**Search among films that contain silver for a target electron affinity**

Calculations with LDA in CP2K are made for one candidate at a time to find which of 9 films that contain silver has an electron affinity of 3.9 eV to within 0.1 eV.

The band gap of each candidate is known from earlier calculations and is listed below.

| candidate | crystal structure | film | band gap (eV) |
|---|---|---|---|
| GaAgSe2(110) | I-42d | 4.2 Å | 2.152 |
| YAgSe2(11-20) | P3m1 | 8.3 Å | 1.621 |
| Cu6Ag2SO3(0001) | – | 12 Å, S at the surface | 0.973 |
| Ag2O(111) | Pn-3m | 10.9 Å | 0.375 |
| InAgSe2(11-20) | P3m1 | 4.3 Å | 1.670 |
| AlAgSe2(110) | I-42d | 8.4 Å | 1.731 |
| AgBr(11-20) | wurtzite | 13.1 Å | 1.362 |
| Cu6Ag2SeO3(0001) | – | 12 Å, Se at the surface | 0.949 |
| Cu3AgO2(0001) | – | 12 Å, O at the surface | 0.816 |

The choice of candidates follows a trend seen earlier for films that contain silver. Where the band gap is larger, the electron affinity is mostly smaller.

The search begins with Cu6Ag2SeO3(0001), for which the result is 4.1 eV. The value exceeds the target. Next is AgBr(11-20), which has a larger band gap (1.362 eV). Result: 5.0 eV. Contrary to the guiding rule, AgBr(11-20) is further from the target. Other factors besides band gap are involved, and the search goes on. Since the result is above target, GaAgSe2(110) is chosen for its larger band gap of 2.152 eV. It gives 3.9 eV. That matches the target of 3.9 eV, so this crystal is the one sought. The search is complete after three runs.